### The change in volume per atom of cadmium-doped crystals and the search for a target value

Among 13 cadmium-doped crystals, we looked for a change in volume per atom of 1.8 %, within 0.1 %. The change in volume per atom was computed with PBE in the unnamed code for one candidate at a time.

The table below lists the distance to the site's neighbours of each candidate from earlier calculations.

| candidate | crystal structure | defect | mean distance to neighbours (Å) |
|---|---|---|---|
| CrFeO3 | R-3 | Cd-doped, cell of 40 atoms | 2.134 |
| GaInHgTe4 | I-4 | Cd-doped, cell of 35 atoms | 2.855 |
| ScAuSn | half-Heusler | Cd-doped, cell of 48 atoms | 2.889 |
| TiTaAl2 | P2/m | Cd-doped, cell of 36 atoms | 2.946 |
| Zn2InAgSe4 | Cm | Cd-doped, cell of 32 atoms | 2.652 |
| MgZn3Hg2S6 | Cm | Cd-doped, cell of 24 atoms | 2.532 |
| AlGa5P6 | P3m1 | Cd-doped, cell of 48 atoms | 2.518 |
| Ga2SbAs | R3m | Cd-doped, cell of 28 atoms | 2.714 |
| AlGaAsN | P3m1 | Cd-doped, cell of 36 atoms | 2.436 |
| GaIn3N4 | Cm | Cd-doped, +1.2% biaxial strain in the (001) plane, cell of 32 atoms | 2.255 |
| In3Sn | Cmmm | Cd-doped, cell of 32 atoms | 3.364 |
| Ag8SnSe6 | Pmn2_1 | Cd-doped, cell of 30 atoms | 2.696 |
| NaLaO2 | I4_1/amd | Cd-doped, cell of 32 atoms | 2.517 |

Among cadmium-doped crystals, a larger distance to the site's neighbours mostly goes with a smaller change in volume per atom, according to earlier results. This trend guided the search. We began with Cd-doped GaIn3N4, which gives 1.1 %. To raise the result, we chose Cd-doped CrFeO3, whose distance to the site's neighbours is smaller (2.134 Å). This gives 1.8 %. The result lies within the tolerance. This crystal is the one sought for a target of 1.8 %, found after two runs.